This entry searches 13 crystals of four elements for an effective electron mass of 0.75 mₑ, within 0.03 mₑ. Each candidate is calculated in turn with PBE+U in VASP 6.6.1. All calculations start from structures that had been relaxed with PBE.

Below is the band gap for every candidate. These values were calculated earlier.

| candidate | band gap (eV) |
|---|---|
| Zn2GeSnO6 (R3) | 1.5 |
| ScInCu2O4 (P312) | 1.5 |
| In2Cu2Te3S (C2) | 0.4 |
| ZrTiMn2O6 (R3) | 2.8 |
| ZrHf2VO8 (Pmm2) | 0.4 |
| ScInCu2O4 (P-31m) | 1.5 |
| ZrHf2GeO8 (P2) | 3.7 |
| La2ScAlO6 (P4/mmm) | 2.9 |
| Ba2SrHf3O9 (P4/mmm) | 3.6 |
| Rb3KHg2O4 (Amm2) | 2.1 |
| ZrHf2TiO8 (P2) | 3.3 |
| TiMn2SnO6 (R3) | 1.9 |
| ZrHf2SiO8 (P2) | 3.7 |

The choice is guided by earlier results for crystals of four elements. In these, a larger band gap mostly comes with a larger effective electron mass.

The first run is for ZrTiMn2O6. Its effective electron mass is 2.62 mₑ. The result is above the target. The next candidate should have a smaller band gap. In2Cu2Te3S, at 0.4 eV, gives 0.05 mₑ. Too low. TiMn2SnO6 is chosen next for its larger band gap of 1.9 eV. The result is 0.49 mₑ. The value falls short. Moving to a larger band gap, the next candidate is Rb3KHg2O4 (2.1 eV). It gives 0.74 mₑ. This crystal is the one sought. The search ends.